We want the biaxial strain in the (111) plane that brings the band gap of NaBr (rock salt) to 3.97 eV, give or take 0.01 eV. Calculations with WC, run in GPAW, are used to find it. These runs used structures relaxed previously with r2SCAN. Worth bearing in mind that runs are limited to 0, +1, +2 and +3 %.

We begin at 0 %, which gives 4.06 eV.
As the opening run used the end-most setting and the result was too high, the search can only go one way from here. +1 % gave 3.97 eV.
Inside the tolerance, so no further runs are needed. Two runs in all.